## Setting the density of BaSnO3 (cubic perovskite) through the choice of biaxial strain in the (001) plane

Target: a density of 7.517 g/cm³ for BaSnO3 (cubic perovskite), give or take 0.020 g/cm³. The setting to find is the biaxial strain in the (001) plane. Calculations are done with WC in GPAW. The available settings are -3, -2, -1 and 0 %. There are no runs at any other setting.

The first run is at −1 % and gives 7.303 g/cm³. Current value: too low. The physics says that stretching a crystal usually lowers its density, so the next setting is −2 %, and it yields 7.403 g/cm³. Draw a straight line through the last two points: it hits the target near −3.1 %. We take −3 %, the closest setting, and get 7.504 g/cm³. That meets the target of 7.517 g/cm³ within the tolerance, which ends the search.

For reference, the runs just described, in the order they were carried out:

```
strain (%)  density (g/cm³)
−1                    7.303
−2                    7.403
−3                    7.504
```